## A search over the biaxial strain in the (0001) plane for the bulk modulus of MgZnO2 (P3m1)

The bulk modulus of MgZnO2 (P3m1) depends on the biaxial strain in the (0001) plane, and the task is to find the setting at which it equals 118.2 GPa within 1.0 GPa. All calculations use PBEsol in Quantum ESPRESSO. For this question, the available settings are -2, -1, 0, +1 and +2 %. Runs at any setting in between cannot be made.

At 0 %, the first run gives a value of 132.1 GPa.

The value lies above the target. Since one run alone does not indicate the direction to take, a second calculation is done at +2 %, which gives 118.0 GPa. With this result the target of 118.2 GPa is met within the tolerance, and the search ends.